The task is to find the biaxial strain in the plane normal to [001] at which InGaZnO4 (R3m) has a pressure of 2.8 GPa, to within 0.6 GPa, using calculations with r2SCAN in the unnamed code. Keep in mind that runs are available only at -3.73, -1.21, -0.54 and +4.09 %, so the answer has to be one of these values.

The first calculation, at −3.73 %, yields 8.8 GPa. Our current result is too high, and we know that stretching a crystal lowers the pressure in it. This tells us which side of the range to search, and the next run, with −0.54 %, gives 1.1 GPa. Fitting a straight line through the last two runs, we expect the target at about −1.24 %, so the next run is at −1.21 %, the nearest possible setting. It gives 2.5 GPa. This result is within the tolerance, which completes the search.